At which shear strain between [010] and [001] does Ga3Sb2As (Imm2) reach a band gap of 0.591 eV, within 0.005 eV? LAK calculations in VASP answer this. All structures had been relaxed with r2SCAN first. The search is restricted to the settings 0, +1.8, +3.6 and +5.4 %.

The run at 0 % comes out at 0.616 eV.

With the extreme setting the value is too high, which leaves settings on one side only. +3.6 % comes next and gives 0.594 eV.

This matches 0.591 eV within the tolerance. The search ends after two runs.